## KCl (rock salt): transverse speed of sound against share of Cl replaced by F

Which share of Cl replaced by F gives KCl (rock salt) a transverse speed of sound of 2.519 km/s, within 0.020 km/s? This is found by calculation, with PBEsol in Quantum ESPRESSO 7.5. The choice is restricted to 0, 25, 50, 75 and 100 %.

The search begins at 100 %, which gives 2.660 km/s. Since the first run sat at the edge of the available settings and its value was too high, the remaining settings all lie on one side. Of these, 50 % is tried next and gives 2.394 km/s. A straight line through the two latest points meets the target at roughly 73 %. Next is 75 %, the nearest available, giving 2.508 km/s. That meets the target of 2.519 km/s within the tolerance, so no further runs are needed.